# Looking for a target surface energy among films that contain aluminium

Out of 12 films that contain aluminium, we want the one with a surface energy of 1.730 J/m², give or take 0.060 J/m². Each candidate gets its own rigid-ion Morse run in LAMMPS.

First, the mean nearest-neighbour distance of each candidate. These come from earlier calculations.

```
candidate,crystal structure,film,mean nearest-neighbour distance (Å)
Sr3Al2O6(101),I4/mmm,11.0 Å,2.0197
ScZnAlO4(11-20),R3m,4.8 Å,1.8819
LiAlO2(11-20),R-3m,11.2 Å,1.8823
Al4GeO8(001),C2/m,7.6 Å,1.7506
Al2Si2O7(001),C2/c,13.2 Å,1.6110
Al4SiO8(001),C2/m,22.3 Å,1.7256
Al2SiGeO7(010),Cm,7.9 Å,1.6963
ScAlO3(100),C2/m,6.2 Å,1.8157
CaAl2O4(010),P2_1/m,7.5 Å,1.9140
Al2O3(100),C2/m,5.8 Å,1.7492
ScAlMgO4(11-20),R3m,8.1 Å,1.8955
ScAl3O6(10-10),P-3m1,8.2 Å,1.8363
```

We look at earlier results for films that contain aluminium. Those with a larger mean nearest-neighbour distance mostly show a lower surface energy. So we choose with that in mind.

First candidate: Al4SiO8(001). Result: 2.615 J/m². Too high. So next we want a larger mean nearest-neighbour distance. That's ScAlMgO4(11-20), at 1.8955 Å. It gives 1.645 J/m². Draw a straight line through the last two results. Target at a mean nearest-neighbour distance of about 1.8806 Å. So we take ScZnAlO4(11-20), whose mean nearest-neighbour distance is 1.8819 Å. That gives 1.757 J/m². That matches 1.730 J/m². This is the one. It took three runs.